**Biaxial strain in its plane and the band gap of MgSn3O4 (single layer)**

Calculations with PBEsol in GPAW are used to find the biaxial strain in its plane at which MgSn3O4 (single layer) attains a band gap of 2.585 eV, to within 0.007 eV. Runs can be carried out at -0.75, 0, +0.75 and +1.5 %, and at no other setting.

The first run, at −0.75 %, gives 2.615 eV. The value from the first run, made at the end of the available range, is too high. The search accordingly moves to the settings that remain on one side, beginning with +0.75 %, which gives 2.536 eV. By a linear estimate through the last two points, the target lies at about −0.18 %. The next run therefore uses 0 % and gives 2.581 eV. This satisfies the tolerance, which concludes the search.